## Matching a target density of states near the Fermi level within a set of crystals that contain bismuth

This page tracks a search through 8 crystals that contain bismuth for a density of states near the Fermi level of 0.312 states/eV per atom within 0.008 states/eV per atom, with each candidate calculated separately in GPAW at the r2SCAN+D3(BJ) level. Before these calculations, all structures were relaxed with PBEsol.

For guidance, the table below gives the known mean atomic mass of each candidate.

| candidate | structure | mean atomic mass (u) |
|---|---|---|
| Cu3Ag3SnBi | Pmm2 | 105.24 |
| GaIn3Bi4 | I-42m | 156.26 |
| BiAs | zinc blende | 141.95 |
| AlGaBi2 | P3m1 | 128.67 |
| LaBi3 | Cu3Au type | 191.46 |
| Li2CuBi | Heusler | 71.60 |
| CaBi2 | Cmcm | 152.68 |
| CuAgAuBi | P3m1 | 144.34 |

For crystals that contain bismuth, earlier results suggest that the mean atomic mass and the density of states near the Fermi level mostly rise together, so those with a higher mean atomic mass tend to have a higher density of states near the Fermi level. This guides the choice.

The first candidate is LaBi3, and its density of states near the Fermi level comes out as 0.518 states/eV per atom.

That is too high, so a crystal with a lower mean atomic mass is next: BiAs, whose mean atomic mass is 141.95 u. It gives 0.429 states/eV per atom.

Drawing a straight line through the two latest results suggests a mean atomic mass of roughly 76.86 u. The closest remaining crystal is Li2CuBi, at 71.60 u, which yields 0.311 states/eV per atom.

That matches the target of 0.312 states/eV per atom closely enough, and this crystal is the one the search was after.